One by one, 13 crystals of two elements are calculated with PBEsol+DMFT in w2dynamics, with the goal of finding a maximum lasting d-shell moment of 0.201 μB within 0.010 μB. The geometries were taken from an earlier relaxation with r2SCAN. DMFT describes the paramagnet at 600 K. As a starting point, the following table gives the maximum instantaneous d-shell moment of each candidate, taken from earlier calculations.

```
candidate  structure  max. instantaneous moment of a d shell (μB)
TiAl3       P6_3/mmc                                        1.679
TaNi          P4/nmm                                        1.041
PdGe            Pnma                                        0.779
TiW3           Fm-3m                                        1.587
PdTe       rock salt                                        0.779
Ti2N        I4_1/amd                                        1.557
AuPd          P4/mmm                                        0.647
Ti3Cu4        I4/mmm                                        1.700
CoSn          P6/mmm                                        1.383
AuPd3           Cmmm                                        0.698
VS            I4_1md                                        1.908
TiS2        P4_2/mnm                                        1.462
VGe2          P6_222                                        1.909
```

Among crystals of two elements, a larger maximum instantaneous d-shell moment has mostly gone together with a larger maximum lasting d-shell moment in earlier results, and the search makes use of this. The first candidate is Ti2N, and its maximum lasting d-shell moment comes out as 0.101 μB. Since the value is too low, we move to a crystal with a larger maximum instantaneous d-shell moment, namely VGe2 at 1.909 μB. Its result is 0.301 μB. Drawing a straight line through the two most recent results, the target corresponds to a maximum instantaneous d-shell moment of roughly 1.733 μB. Of the candidates left, Ti3Cu4 (1.700 μB) is nearest, and its result is 0.385 μB. The result for Ti3Cu4 moved away from the target, against the rule of thumb, so the maximum instantaneous d-shell moment is evidently not all that matters. The search continues. Being above the target, this result leads us to TiW3, which has a smaller maximum instantaneous d-shell moment of 1.587 μB. The calculation returns 0.118 μB. Fitting a straight line to the last two results places the target at a maximum instantaneous d-shell moment of about 1.622 μB. Among those left, TiAl3 with 1.679 μB comes closest, and the calculation returns 0.210 μB. That crystal meets the target within the tolerance, so the search concludes here, having taken five runs.